Biaxial strain in the (0001) plane as a route to a target volume per atom in Nb2V3Mo (R-3m)

At what biaxial strain in the (0001) plane does the volume per atom of Nb2V3Mo (R-3m) reach 14.839 Å³ within 0.020 Å³? Runs with PET-OMAD-S in UPET 0.3.1 settle this. Calculations are available only at -3, -2, -1 and 0 %, so the answer must be chosen from these settings.

At 0 %, the starting point, the result is 15.168 Å³. It is known that stretching a crystal usually gives it more volume. The present value is too high, so the search moves to -2 % and obtains 14.932 Å³. A straight line through the two latest results gives about -2.8 % for the target. The nearest available setting, -3 %, yields 14.831 Å³. This meets the target of 14.839 Å³ within the tolerance, and no further runs are needed.